I want to find the biaxial strain in the (001) plane at which LaAlO3 (cubic perovskite) has a volume per atom of 10.466 Å³, within 0.020 Å³. For this I use PBEsol in Quantum ESPRESSO. I can only run the calculation at -2.25, -1.5, -0.75 and 0 %, so I will restrict the search to these settings.

To start, I take 0 % and get 10.764 Å³. I have a value that is too high. Because stretching a crystal usually gives it more volume, the next setting to try is -0.75 %, and it yields 10.662 Å³.

A straight line through the last two runs reaches the target at about -2.19 %. The nearest setting available is -2.25 %, which gives 10.460 Å³. That meets the target 10.466 Å³ within the tolerance, and I stop.